The search covers 10 crystals that contain iron. Longitudinal speed of sound is calculated successively with PET-OMat-S in UPET until a value within 0.06 km/s of 5.93 km/s is found.

Values of the mean nearest-neighbour distance, known from earlier calculations, are:

```
candidate   structure  mean nearest-neighbour distance (Å)
MnFe2Co3         Cmmm                                2.461
Al3FeNi4         Cmmm                                2.479
FePdPt2        P4/mmm                                2.755
MnFeNi9Pd        P4mm                                2.497
Fe3Pd4Pt         Pmmm                                2.680
Fe2CoNi4Pt       Pmmm                                2.500
Li2FeO4          Cmcm                                1.765
MnFeNi3Ir3      P-4m2                                2.588
GaFeCo2       Heusler                                2.477
AlFe2Co3        P-3m1                                2.456
```

Trend used for selection, valid for crystals that contain iron: a larger mean nearest-neighbour distance usually goes with a lower longitudinal speed of sound, according to earlier results.

Candidate 1: Fe2CoNi4Pt, result 5.38 km/s. Since the value is below the target, AlFe2Co3 is chosen for its smaller mean nearest-neighbour distance (2.456 Å). Result: 6.43 km/s. The value is too high. MnFeNi9Pd, whose mean nearest-neighbour distance is larger at 2.497 Å, is calculated next and gives 5.74 km/s. This is too low, so a crystal with a smaller mean nearest-neighbour distance is next: MnFe2Co3, with 2.461 Å. It gives 5.93 km/s. With 5.93 km/s, MnFe2Co3 meets the target of 5.93 km/s after four runs.